The strain along [0001] under uniaxial stress at which the volume per atom of MgZnSe2 (P3m1) reaches 24.398 Å³, within 0.030 Å³, is sought. It is determined by calculations with PBEsol in VASP. No settings other than 0, +1.5, +3 and +4.5 % are available for runs.

The initial run is carried out at 0 % and gives 24.223 Å³. So far the value is too low. It is known that stretching a crystal usually gives it more volume, and the search is therefore moved to +1.5 %, where 24.384 Å³ results. The target of 24.398 Å³ is thus reached within the tolerance, and the search ends here.